The question is at which pressure the band gap of GaN (wurtzite) reaches 2.03 eV, within 0.02 eV. Calculations with PBE in VASP 6.6.1 answer it. The permitted settings are 0, 3, 6 and 9 GPa. Runs at other settings are not possible.

A first calculation at 0 GPa yields 1.71 eV. The opening run used the extreme setting at one end. Its value lay below the target. The remaining candidates all lie on one side of it. Of these, 3 GPa comes next. It yields 1.83 eV. By a linear estimate, the target lies near 8.0 GPa. The next run uses 9 GPa, which is nearest. It gives 2.03 eV. This is close enough to the target. No further runs are needed.